Which of 11 crystals of space group R-3 that contain oxygen has a mean nearest-neighbour distance of 2.185 Å, within 0.020 Å? The mean nearest-neighbour distance is calculated with PBE in VASP, one candidate at a time.

For all candidates, the mean atomic mass is known in advance:

```
candidate,mean atomic mass (u)
Sc4Ti3O12,27
Na2TaNbO6,42
Y2MnAlO6,36
In2O3,56
CrW3O12,50
Ba2TaSbO6,67
FeNiSi2O6,27
Li8NbO6,16
HfCoO3,57
Ba2ZnB6O12,28
Sc2AlBiO6,42
```

Guide for the search: in earlier results for crystals of space group R-3 that contain oxygen, a higher mean atomic mass mostly came with a larger mean nearest-neighbour distance.

The calculation for In2O3, the first candidate, gives 2.150 Å. Below the target: the next choice is HfCoO3, with a higher mean atomic mass of 57 u, giving 2.045 Å. Against the rule of thumb, HfCoO3 moved the value away from the target. The mean atomic mass alone does not decide the outcome. As the result is below the target, Ba2TaSbO6 was chosen next for its higher mean atomic mass (67 u). This gives 2.198 Å. This is the crystal sought. It was found after three runs.